Crystals of space group P-6m2 that contain ruthenium: picking a crystal by its elastic constant C11

Which of 11 crystals of space group P-6m2 that contain ruthenium has an elastic constant C11 of 590.88 GPa, within 5.00 GPa? You calculate the elastic constant C11 for one candidate at a time with PBEsol in VASP 6.6.1. The following table shows, for each candidate, the formation energy that earlier calculations report.

```
candidate  formation energy (eV/atom)
NiRu2Mo                         0.128
NiPtRu2                         0.158
NiIrRu2                         0.076
NiRu3                           0.069
Ir3Ru3W2                       -0.283
Pt3Ru5                          0.010
CuRu5                           0.091
PtRu5                           0.008
NiRu5                           0.049
Pt3Ru3W2                       -0.194
RhRu3                          -0.010
```

Among crystals of space group P-6m2 that contain ruthenium, those with a higher formation energy mostly have a lower elastic constant C11 in earlier results, and this guides our choice.

You start with RhRu3, which gives 601.18 GPa. The result lies above the target. You move to a higher formation energy and pick Pt3Ru5 (0.010 eV/atom), which yields 557.47 GPa. That is too low, so the next candidate has a lower formation energy: PtRu5, with 0.008 eV/atom. It gives 592.03 GPa. The value is close enough to 590.88 GPa, so this crystal is the answer.